This search looks for the biaxial strain in the (0001) plane that gives Ti (P6/mmm) a c-axis Drude plasma energy of 3.63 eV, to within 0.02 eV. Each run is a PBEsol calculation in the unnamed code. Calculations are available only at -1.5, -1, -0.5 and 0 %.

A first calculation at 0 % yields 3.21 eV.

A result that is too low at an extreme setting leaves settings on one side only. The search therefore continued with −0.5 %. This run gave 3.29 eV.

The direction was right, but the step was too short. A run at −1 % follows. The result is 3.51 eV.

The last two runs define a straight line. It meets the target at about −1.27 %. The next run is at −1.5 %, the nearest setting. The result is 3.62 eV.

This is close enough to the target. The search took four runs in all.